The task is to find the share of In replaced by Al at which GaIn2Te3 (C2/m) has a lattice parameter b of 4.2722 Å, within 0.0090 Å. I use LDA in CP2K for the calculations. You can choose among 0, 25, 50, 75 and 100 %, since these are the settings at which runs can be done.

Starting at 25 %, I obtain 4.2152 Å. Since the result is too low and one run shows no direction, I add a run at 50 %. It gives 4.1460 Å. By a straight line through the two most recent points, the target lies at about 4 %. At 0 %, the closest setting I can use, I get 4.2771 Å. The result lies within the tolerance, so I am done after three runs.